Calculations with PBE in VASP 6.6.1 are used to determine the thickness of a film with (11-20) faces at which TiNbN2 (P-6m2) reaches a mean nearest-neighbour distance of 2.079 Å, allowing a deviation of 0.002 Å. Calculations are available only at 4.4, 5.9, 7.3 and 8.8 Å, so the answer can be given only in terms of these settings.

The search begins at 4.4 Å, where the calculation yields 2.046 Å. The opening run used a setting at the limit of the range, and its value turned out to be too low. This left only one side of the range open, so the search moved on to 5.9 Å, where the value was 2.051 Å. The change went the right way without going far enough, so a run further along, at 8.8 Å, follows. It gives 2.089 Å. The target therefore lies between the results at 5.9 Å and 8.8 Å, so the next run is made at 7.3 Å, between the two, and gives 2.078 Å. Since this agrees with the target of 2.079 Å within the tolerance, no further runs are needed.